The question for HfO2 (Pca2_1) is at which pressure its lattice parameter c reaches 5.026 Å, within 0.004 Å. I am answering it with MACE-MPA-0 calculations in MACE. My runs are restricted to 0, 2.5, 5, 7.5 and 10 GPa.

I started at 0 GPa, which gives 5.087 Å. The value so far was too high. Since pressure usually shortens the lattice parameters, I moved to 5 GPa, on the side this points to, and obtained 5.047 Å.

Fitting a line to the last two runs puts the target at about 7.6 GPa, so I went to 7.5 GPa as the nearest setting. It gives 5.029 Å. This result lies within the tolerance, and I ended the search at this point.